This entry searches 14 crystals of three elements for a minimum direct gap of 3.49 eV within 0.10 eV, calculating one candidate at a time by PW91 in GPAW 26.7.0. The structures used here had been relaxed beforehand with PBEsol, not with the method of the calculations themselves. I list the candidates with their mean atomic mass, which is known in advance.

| candidate | structure | mean atomic mass (u) |
|---|---|---|
| AlInP2 | P3m1 | 51 |
| YTaO4 | P-4m2 | 56 |
| MgZnSe2 | P3m1 | 62 |
| SiTe2O6 | P2_1/c | 42 |
| YAlSe3 | R-3c | 71 |
| ZnCd2Te3 | P3m1 | 112 |
| HfZnO3 | R3c | 58 |
| LiBiSe2 | R3m | 93 |
| LuTaO4 | P-4m2 | 70 |
| LiAlTe2 | I-42d | 72 |
| MgZr2O5 | Cmcm | 36 |
| Hf3TiO8 | C222 | 59 |
| CaTiO3 | cubic perovskite | 27 |
| Hf2N2O | Cmc2_1 | 80 |

Among crystals of three elements, a higher mean atomic mass has mostly gone with a smaller minimum direct gap in earlier results. I let this guide which candidate to try.

1. Beginning with MgZr2O5, I get 4.31 eV.
2. To bring the value down I take AlInP2, whose mean atomic mass of 51 u is higher. It yields 1.61 eV.
3. On a straight line through the last two results the target lies at a mean atomic mass of about 41 u, so I go to SiTe2O6, which comes nearest among the rest at 42 u. It yields 3.57 eV.

This crystal fits 3.49 eV, and it ends the search after three runs.